For SiO2 (P4_2/mnm) we search for the strain along [001] under uniaxial stress that gives a volume per atom of 7.72 Å³ within 0.01 Å³. Each run is an LDA calculation in SIESTA 5.4.2. Runs are possible only at -1, 0, +1 and +2 %.

We start at +2 % and get 7.76 Å³.

The value so far is too high. Since stretching a crystal usually gives it more volume, the next setting to try is 0 %, which gives 7.69 Å³.

A linear estimate from the last two runs points to about +0.9 %. We run at the closest available setting, +1 %, and get 7.72 Å³.

This is close enough to the target of 7.72 Å³, and the search stops after three runs.